Let's find which biaxial strain in the (010) plane brings the volume per atom of Ni2PdIrSi4 (Pm) to 13.49 Å³, within 0.01 Å³. The calculations use PET-OMat-S in UPET. We can only run the calculation at a fixed set of settings, namely -2, -1, 0, +1 and +2 %.

Starting at 0 %, the result is 13.57 Å³.

The value so far is too high. We know that stretching a crystal usually gives it more volume, so the next setting should lie on the side that corrects this. That points to -2 %, which gives 13.40 Å³.

If we draw a straight line through the last two runs, it reaches the target at about -0.9 %. The nearest setting we can use is -1 %, and that gives 13.49 Å³.

That is within the tolerance, so the search ends here, after three runs.